This search asks which of 13 crystals that contain titanium reaches a shear modulus of 167.46 GPa, within 7.00 GPa. The shear modulus is computed for a single candidate at each step, with PET-OMAD-S in UPET.

From earlier calculations we already know the volume per atom of each candidate:

| candidate | structure | volume per atom (Å³) |
|---|---|---|
| TiRu2Si | P4/mmm | 13.070 |
| Ti4Mo3N7 | C2/m | 9.570 |
| Ti2C | Fd-3m | 13.021 |
| TiB | Pnma | 10.403 |
| TiNbN2 | R3m | 12.417 |
| Ti3WN4 | P-3m1 | 9.597 |
| SrTiB4C4 | P4/m | 9.645 |
| HfTi2NbN4 | P-6m2 | 10.100 |
| K4TiSe4 | P-43m | 31.904 |
| TiNbB4 | P6/mmm | 8.725 |
| TiAl3N4 | Pm-3m | 8.607 |
| Ti2SiC | Imm2 | 11.995 |
| TiVGe4 | F222 | 14.861 |

Earlier results for crystals that contain titanium show that those with a larger volume per atom mostly have a lower shear modulus. We use this to guide the choice.

1. The first candidate is TiAl3N4, with a shear modulus of 223.97 GPa.
2. We need to come down, so we try a larger volume per atom: TiVGe4 at 14.861 Å³, which gives 92.13 GPa.
3. From a straight line through the last two points, the target should sit at a volume per atom of about 11.288 Å³. Ti2SiC, at 11.995 Å³, is the closest one left and gives 121.21 GPa.
4. Too low. We move to TiNbB4, whose volume per atom is smaller at 8.725 Å³, and get 221.92 GPa.
5. Linear estimate from the last two results: a volume per atom of about 10.493 Å³. The nearest remaining candidate is TiB, with 10.403 Å³, and it gives 163.26 GPa.

That lies close enough to 167.46 GPa, so this is the crystal the search was meant to find.